Effective hole mass among crystals of four elements

The aim is to identify, among 9 crystals of four elements, a crystal whose effective hole mass is 1.2 mₑ within 0.1 mₑ. Calculations with r2SCAN+SOC in the unnamed plane-wave code are performed on one candidate at a time. The band gaps of the candidates are known from previous calculations and are given below.

```
candidate	band gap (eV)
Th2BrN2Cl (P4mm)	2.92
MgPb5Te3Se3 (P3m1)	0.56
CdAg2SiTe4 (I-42m)	0.45
ZnSiSbAs (I2_12_12_1)	0.54
Al2InSb2As (Cm)	0.87
ZnCd2HgSe4 (Cm)	0.58
InCu2BSe4 (I-4)	0.91
LiGaSnS4 (I-4)	2.75
Al2GaSb2As (Cm)	0.97
```

In crystals of four elements, a larger band gap has usually been associated with a larger effective hole mass. This observation, limited to crystals of four elements, guides the order in which candidates are examined.

The first candidate is MgPb5Te3Se3, and its effective hole mass comes out at 0.5 mₑ. As the result is too low, LiGaSnS4 is chosen next, its band gap of 2.75 eV being larger. It produces 0.7 mₑ. This result is too low, so a crystal with a larger band gap is taken next: Th2BrN2Cl, whose band gap is 2.92 eV. It gives 1.1 mₑ. The value lies within the tolerance of the target, and the crystal sought has been identified after three runs.